At which biaxial strain in the (0001) plane does the volume per atom of Si (P6_3/mmc) reach 19.541 Å³ within 0.040 Å³? Determined by calculations with PBEsol in VASP 6.6.1. Only the settings -2.25, -1.5, -0.75 and 0 % are available for runs.

Starting at −2.25 %, the result is 19.330 Å³. Current value: too low. Because stretching a crystal usually gives it more volume, the search moves to −1.5 % and obtains 19.566 Å³.

That matches 19.541 Å³ within tolerance, and the search stops here, after two runs. Exactly 19.541 Å³ lies at about −1.579 %, interpolated between runs.